**Finding the strain along [11-20] under uniaxial stress that gives K6ZnS4 (P6_3mc) a chosen uniaxial stress**

The target is a uniaxial stress of -0.22 GPa for K6ZnS4 (P6_3mc), with a tolerance of 0.05 GPa. We vary the strain along [11-20] under uniaxial stress and calculate each setting with PBE in CP2K. For this question the available settings are -1.5, -0.75, +0.75 and +1.5 %. Intermediate values cannot be run.

Our starting point is +0.75 %, which gives 0.24 GPa. The result so far is too high, and more stretching needs more tensile stress. On that basis the search continues with -1.5 %, which returns -0.50 GPa. The last two points, joined by a straight line, suggest about -0.65 %. We take the nearest available setting, -0.75 %, which gives -0.25 GPa. This meets the target of -0.22 GPa within the tolerance, so no further runs are needed.